Targeting a specified volume per atom in CuBC4N4 (P-43m) through control of strain along [001] under uniaxial stress

This search seeks the strain along [001] under uniaxial stress for which CuBC4N4 (P-43m) has a volume per atom of 15.463 Å³, with a tolerance of 0.004 Å³. Each run is a PBEsol calculation performed in the unnamed code. Calculations are available only at the following settings: -4.5, -3, -1.5 and 0 %.

The initial setting is 0 %. This gives 15.485 Å³. So far the value is too high. It is known that stretching a crystal usually gives it more volume. The search therefore moves to -3 %, and the result is 15.436 Å³. A linear estimate from the last two runs places the target near -1.3 %. The closest setting available is -1.5 %, which yields 15.464 Å³. The target of 15.463 Å³ is thereby met within the tolerance, and the search stops here.

The table that follows lists each of the runs described above, ordered as they were performed.

| strain (%) | volume per atom (Å³) |
|---|---|
| 0 | 15.485 |
| -3 | 15.436 |
| -1.5 | 15.464 |